# Finding the biaxial strain in the (100) plane that gives GaB2P3 (Cmc2_1) a chosen volume per atom

Calculations with CHGNet 0.3.0 in the chgnet package seek the biaxial strain in the (100) plane at which the volume per atom of GaB2P3 (Cmc2_1) equals 14.58 Å³, within 0.02 Å³. The possible settings are -1.2, 0, +1.2 and +2.4 %. Values between them were not calculated.

The search starts at 0 %. This gives 14.36 Å³. The last result was too low. In general, stretching a crystal usually gives it more volume. This led to +1.2 % as the next setting, with a result of 14.49 Å³. By a linear estimate, the target lies at about +2.0 %. The run is made at +2.4 %, the nearest possible setting. It yields 14.58 Å³. The result lies within the tolerance. No further runs were needed.

Each run described above is listed below. The rows follow the order of the runs.

| strain (%) | volume per atom (Å³) |
|---|---|
| 0 | 14.36 |
| 1.2 | 14.49 |
| 2.4 | 14.58 |